Which pressure gives LuNiSb (half-Heusler) a Debye temperature of 290 K, to within 1 K? Calculations with PET-OMAD-S in UPET 0.3.1 are used to find out. Consider only 0, 2, 4 and 8 GPa, since runs at any other setting are not possible here.

A first calculation at 0 GPa gives 287 K.

The first value is too low, and it was obtained at an end of the range. Only one direction is left. Setting 4 GPa gives 296 K.

Drawing a straight line through the last two results puts the target near 1.3 GPa. The closest setting available is 2 GPa. It gives 290 K.

This meets the target of 290 K within the tolerance. The search ends after three runs.